Finding a crystal with a wanted minimum direct gap among films that contain oxygen

This search goes through 13 films that contain oxygen looking for a minimum direct gap of 3.5 eV within 0.1 eV. The minimum direct gap of each candidate comes from a separate PBEsol calculation in VASP.

From earlier calculations, the mean nearest-neighbour distance of every candidate is already known:

\begin{tabular}{lrrr}
\hline
candidate & crystal structure & film & mean nearest-neighbour distance (Å) \\
\hline
LaSO(110) & Cmce & 8.0 Å & 2.1905 \\
GeSnO4(100) & I-4m2 & 7.8 Å & 1.8906 \\
Ga2SiGeO7(010) & Cm & 8.2 Å & 1.7294 \\
KAgO2(010) & P2\_1/c & 7.4 Å & 2.1160 \\
Al3GaO6(0001) & – & 9 Å, Ga at the surface & 1.8201 \\
BaO2(110) & I4/mmm & 16.0 Å & 1.8651 \\
SiGeN2O(010) & Cm & 6.0 Å & 1.6840 \\
HfTiO4(010) & Pc & 14.2 Å & 1.9026 \\
Na3LiO2(111) & – & 13 Å, Li at the surface & 2.3710 \\
Ca4Bi2O(100) & I4/mmm & 9.4 Å & 2.6722 \\
ZnSnO3(001) & C2/m & 17.7 Å & 1.9534 \\
MgBeO2(11-20) & P3m1 & 7.5 Å & 1.6754 \\
SiO2(100) & P4\_32\_12 & 7.6 Å & 1.6244 \\
\hline
\end{tabular}

For films that contain oxygen, earlier calculations suggest that as mean nearest-neighbour distance rises, minimum direct gap tends to fall. The choice of the next candidate follows this trend. We start with BaO2(110), which gives 2.1 eV. The result is below the target. Next is SiO2(100), whose mean nearest-neighbour distance is smaller at 1.6244 Å, and it comes out at 5.6 eV. The last two results, joined by a straight line, point to a mean nearest-neighbour distance near 1.7688 Å. Running Ga2SiGeO7(010), whose mean nearest-neighbour distance of 1.7294 Å is the nearest among those left, gives 3.0 eV. A straight line through the last two results puts the target at a mean nearest-neighbour distance of about 1.7092 Å. Of the candidates left, SiGeN2O(010) comes nearest with 1.6840 Å, and it gives 1.9 eV. This did not go as the rule of thumb suggested: SiGeN2O(010) took us further from the target, so there is more to it than the mean nearest-neighbour distance. Since we fell short, the next choice is MgBeO2(11-20), with a smaller mean nearest-neighbour distance of 1.6754 Å. Its result is 3.5 eV. Since the value is within the tolerance, this is the crystal the search was meant to find.